To find a crystal among 10 crystals of 5 elements with a maximum zone-centre phonon frequency without LO shift of 299 cm⁻¹ (within 30 cm⁻¹), I calculated candidates one at a time using MACE-MPA-0 in MACE.

Already known for every crystal is the mean atomic mass, given in the table below.

```
candidate,structure,mean atomic mass (u)
Sr3ZrHfRuO9,P3m1,51.84
YTaNbInO8,P2,50.46
Ba4AlGa3Si4H4,P3m1,56.37
KCaNbPbO6,F-43m,47.53
RbSrLaMoO6,F-43m,50.39
Cs2CdFeSi6N6,Fm-3m,42.91
LuY3Si6N8O6,Cm,34.09
TaNbWAsP2,Cm,99.09
AlIn2BSbAs3,Cm,76.74
SrDyCdSbO6,F-43m,58.03
```

Earlier results for crystals of 5 elements show that those with a higher mean atomic mass mostly have a lower maximum zone-centre phonon frequency without LO shift, which helps guide the choice.

1. The first candidate is YTaNbInO8, and its maximum zone-centre phonon frequency without LO shift comes out as 770 cm⁻¹.
2. That is too high, so a crystal with a higher mean atomic mass comes next: TaNbWAsP2, whose mean atomic mass is 99.09 u. It gives 309 cm⁻¹.

This crystal matches 299 cm⁻¹ within tolerance, which ends the search.